The aim is to find the share of S replaced by Se at which the volume per atom of CdS (zinc blende) reaches 26.59 Å³, within 0.20 Å³. Calculations with PBEsol in Quantum ESPRESSO answer this. Calculations could be carried out at 0, 25, 50, 75 and 100 % and at no other settings.

Run one is at 25 %, with a result of 25.64 Å³. This is too low. One run does not show which direction to go, so a second run is made at 0 %. It gives 24.82 Å³. The last two runs suggest, on a straight line, a setting of about 54 %. The closest available choice is 50 %, which gives 26.47 Å³. The tolerance is met, and the search stops after three runs.

For reference, every run from this screening is given below. The rows follow the order of execution.

| share replaced (%) | volume per atom (Å³) |
|---|---|
| 25 | 25.64 |
| 0 | 24.82 |
| 50 | 26.47 |